The question here is which of the 10 films that contain titanium comes to a density of states near the Fermi level of 0.525 states/eV per atom, to within 0.030 states/eV per atom. Calculations are done one candidate at a time, with PBE in VASP 6.6.1.

For each candidate, the mean nearest-neighbour distance is already known from earlier calculations and is given here.

| candidate | crystal structure | film | mean nearest-neighbour distance (Å) |
|---|---|---|---|
| HfTi2TaSi4(010) | – | 10 Å, Ta at the surface | 2.502 |
| TiNb(100) | Cmmm | 9.8 Å | 2.756 |
| Ti3Al2Cu(001) | P2/m | 6.8 Å | 2.619 |
| TiWO4(100) | I-4m2 | 3.9 Å | 1.868 |
| Ti4CN(100) | Cmmm | 7.1 Å | 2.066 |
| TiMo(010) | Cmmm | 11.7 Å | 2.678 |
| TiNbO4(100) | Cmmm | 13.4 Å | 1.920 |
| HfTiVN3(010) | Imm2 | 4.4 Å | 2.098 |
| ZrTiN(100) | Pmn2_1 | 6.4 Å | 2.045 |
| TiSi(001) | Pnma | 5.0 Å | 2.472 |

The choice was guided by earlier results for films that contain titanium: where the mean nearest-neighbour distance is larger, the density of states near the Fermi level is mostly higher as well.

The search begins with ZrTiN(100), whose density of states near the Fermi level comes out at 1.031 states/eV per atom.

As the result exceeds the target, the next candidate has a smaller mean nearest-neighbour distance. TiWO4(100) (1.868 Å) yields 0.509 states/eV per atom.

This crystal is therefore the one sought, and the search ends here.